### The effective hole mass across crystals that contain oxygen and how to locate a target value

The task is to find, among 15 crystals that contain oxygen, one whose effective hole mass is 1.818 mₑ to within 0.090 mₑ. Each candidate is calculated in turn with PBE+D3(BJ) in CP2K 2026.2. The crystal structures were relaxed beforehand with a different method, PBEsol. For each candidate, the band gap is known from previous calculations. We list these values first.

```
candidate	structure	band gap (eV)
Zn2As2O7	C2/m	1.934
MgZn3CdO5	Cm	0.789
ZnGaTlO4	R3m	0.434
Li5SbO	F-43m	0.752
Li2Sn2O5	Ccc2	2.007
BiSbO4	P2_1/c	1.460
Li2SeO4	Cmcm	3.542
Li5PO	F-43m	0.631
GaBSeO2	Ima2	0.884
SiGe2SnO8	C2/m	1.716
Cd2As2O7	C2/m	1.652
KLaC2O6	Pmn2_1	3.977
SiGeSn2O8	P2/m	1.457
LuGaO3	C2/m	2.875
MgSe2O5	C2/c	3.236
```

The search is guided by a trend seen in earlier results for crystals that contain oxygen, where a larger band gap mostly goes with a larger effective hole mass. The search starts at SiGe2SnO8, and the effective hole mass we obtain is 1.452 mₑ. The result is below the target, so the next candidate should have a larger band gap. We take Zn2As2O7, whose band gap is 1.934 eV, and get 1.861 mₑ. This crystal is the one we were looking for, since its result lies within the tolerance of the target.